The volume per atom of Zr2HfN3 (Immm) should come to 12.12 Å³, within 0.03 Å³. Calculations in the unnamed code with r2SCAN show at which biaxial strain in the (100) plane this happens. Runs are possible only at -1, 0, +1 and +2 %.

A run at 0 % opens the search with 11.90 Å³. Because stretching a crystal usually gives it more volume, a value that is too low calls for a step toward +2 %. That run yields 12.22 Å³. A linear estimate places the target at about +1.4 %. Since +1 % is the nearest available setting, the next run uses it and gives 12.06 Å³. +1 % and +2 % sit next to each other in the list of settings. Their results enclose 12.12 Å³, but each misses it by more than the tolerance. The search stops here with +1 % as the closest, at 12.06 Å³. A straight line between the two points crosses the target near +1.4 %.